Tuning the elastic constant C11 of CsF (rock salt) by pressure

For CsF (rock salt), we look for the pressure that gives an elastic constant C11 of 47.80 GPa within 2.00 GPa, using PET-OMAD-S calculations in UPET 0.3.1. We restrict the calculations to the settings 0, 1, 2 and 3 GPa, since the setup admits no others.

The first run, at 2 GPa, gives 68.66 GPa.

The result exceeds the target. We test 1 GPa to learn which way the value moves and get 57.00 GPa.

A straight line through the last two runs reaches the target at about 0.2 GPa. The nearest available setting is 0 GPa, and it gives 47.89 GPa.

The value falls within the tolerance. We stop the search.